Target transverse speed of sound in crystals of space group P4/mmm that contain molybdenum

Goal: find, among 15 crystals of space group P4/mmm that contain molybdenum, a crystal whose transverse speed of sound is within 0.08 km/s of 2.83 km/s. The transverse speed of sound of each candidate is calculated separately with PET-MAD-S 1.6 in UPET.

The mean atomic mass of each candidate, known beforehand, is listed here.

| candidate | mean atomic mass (u) |
|---|---|
| TaMoC2 | 75 |
| MoTeO6 | 40 |
| AlMo3 | 79 |
| Ti2TaMo3 | 94 |
| VZn6Mo | 67 |
| TaNb2Mo3 | 109 |
| ZrMoC2 | 53 |
| NbMo3 | 95 |
| TaW2Mo3 | 139 |
| HfMoC2 | 75 |
| TiMo3 | 84 |
| PtRhMo6 | 109 |
| Ti2RuMo | 73 |
| Cu2RuMo | 81 |
| TiRu2Mo | 86 |

Earlier results show a trend for crystals of space group P4/mmm that contain molybdenum. Those whose mean atomic mass is higher mostly have a lower transverse speed of sound, and this guides the selection.

The search begins with PtRhMo6, which gives 2.22 km/s. Too low. Next is Ti2TaMo3, whose mean atomic mass is lower at 94 u. Result: 1.97 km/s. The result for Ti2TaMo3 moved away from the target, against the rule of thumb, so the mean atomic mass is not all that counts. The search continues. Since the value is below the target, the next candidate has a lower mean atomic mass: VZn6Mo at 67 u, giving 3.07 km/s. From a straight line through the last two points, the target lies at a mean atomic mass of about 73 u, so Ti2RuMo, the nearest remaining candidate at 73 u, is next and gives 2.87 km/s. With this result the crystal in question is found, after four runs.